### Screening films with (10-10) faces that contain nickel for a target maximum atomic spin moment

Among 8 films with (10-10) faces that contain nickel, the aim is to find one with a maximum atomic spin moment of 1.9 μB, within 0.1 μB. The maximum atomic spin moment is calculated with PBEsol in Quantum ESPRESSO 7.5, one candidate at a time.

Earlier calculations give the density of states near the Fermi level of each candidate. The values are listed below.

\begin{tabular}{lrrr}
\hline
candidate & crystal structure & film & DOS within 0.2 eV of the Fermi level (states/eV per atom) \\
\hline
MnNiTe2(10-10) & P-3m1 & 3.5 Å & 0.70 \\
NiPd(10-10) & P-3m1 & 6.9 Å & 1.70 \\
NiPt(10-10) & R-3m & 3.9 Å & 1.80 \\
CoNi(10-10) & R-3m & 4.2 Å & 1.38 \\
Mn5Ni2Pd3Ge5(10-10) & – & 10 Å, Ni at the surface & 0.52 \\
FeNi(10-10) & R-3m & 3.6 Å & 1.18 \\
Ni(10-10) & hcp & 4.2 Å & 2.00 \\
Al6Co2NiRu3(10-10) & P-3m1 & 3.6 Å & 0.86 \\
\hline
\end{tabular}

Among films with (10-10) faces that contain nickel, a higher density of states near the Fermi level mostly goes with a smaller value of the maximum atomic spin moment, according to earlier results. The search uses this relation. For the first candidate, Mn5Ni2Pd3Ge5(10-10), the maximum atomic spin moment is 3.5 μB. The value exceeds the target, so the search moves to a higher density of states near the Fermi level. The next candidate, FeNi(10-10), has 1.18 states/eV per atom. It yields 2.8 μB. Since the result is too high, a candidate with a higher density of states near the Fermi level is chosen. NiPd(10-10) has a density of states near the Fermi level of 1.70 states/eV per atom and gives 0.9 μB. A straight line through the last two results puts the target at a density of states near the Fermi level of about 1.43 states/eV per atom. Of the remaining candidates, CoNi(10-10) comes nearest, with 1.38 states/eV per atom. It gives 1.9 μB. This is the crystal that was looked for. No further candidate needs to be examined.